The target is a Young's modulus of 78.7 GPa, with a tolerance of 0.9 GPa, and the candidates are 13 crystals that contain arsenic. Their Young's modulus is calculated individually with GFN1-xTB in tblite. The following table lists the candidates together with their volume per atom, taken from earlier calculations.

```
candidate      structure  volume per atom (Å³)
Al2GaAsP2           Imm2                  21.8
BAs                P-6m2                  17.3
GaAlAs2           Pmc2_1                  22.8
Ga2In2AsP3          Cmm2                  24.2
Al4GaIn3As2P6         Cm                  23.2
Al2Ga2SbAsP2          Cm                  23.1
Al3Ga3As2P4         Pmm2                  22.1
AlB4As4N             R3m                  12.8
Ga5InAs3P3          P3m1                  23.5
Al5AsP4              I-4                  21.4
Al2Ga3As4P           R3m                  22.8
AlGa4As5             R3m                  23.6
Al6AsP5             Pmm2                  21.4
```

Among crystals that contain arsenic, a larger volume per atom has mostly gone with a lower Young's modulus in earlier results, and the choice is made accordingly. The first candidate is Ga2In2AsP3, whose Young's modulus comes out as 74.3 GPa. Since the value is too low, the search moves to a smaller volume per atom and takes AlGa4As5 (23.6 Å³), which yields 74.6 GPa. Too low a result calls for a smaller volume per atom. The candidate Al4GaIn3As2P6, at 23.2 Å³, gives 72.5 GPa. Contrary to expectation, the calculation for Al4GaIn3As2P6 moves the result away from the target. The volume per atom is therefore not decisive by itself. The search is continued. Since the value is too low, the search moves to a smaller volume per atom and takes Al2Ga3As4P (22.8 Å³), which yields 79.3 GPa. The crystal thus meets the target of 78.7 GPa, and no further candidate is examined.